Searching crystals of space group Immm that contain oxygen for a given density

This section looks for one among 13 crystals of space group Immm that contain oxygen with a density of 5.111 g/cm³, within 0.200 g/cm³. Candidates are calculated one at a time with r2SCAN in VASP. The candidates and their known values of mean atomic mass are shown below.

```
candidate,mean atomic mass (u)
Hf2GeO6,58.4
RuSi3O8,26.1
SiGe3O8,31.2
Ba2PdO3,71.5
Na2NiO2,27.3
Zr2HfSiO8,43.1
TaBi2SbO8,70.7
Hf2GeSnO8,56.4
W3SiO8,59.0
HfTiSi2O8,34.2
Sr2PbO3,71.7
Si3PbO8,35.0
TaNbAl2O8,38.0
```

Earlier work on crystals of space group Immm that contain oxygen gives a rule. A higher mean atomic mass mostly means a higher density. The search follows this rule.

First, SiGe3O8 is calculated. The result is 5.785 g/cm³. The value is too high. So the search moves to a lower mean atomic mass. The next candidate is RuSi3O8 (26.1 u), which gives 5.085 g/cm³. So this crystal meets the target of 5.111 g/cm³. The search stops.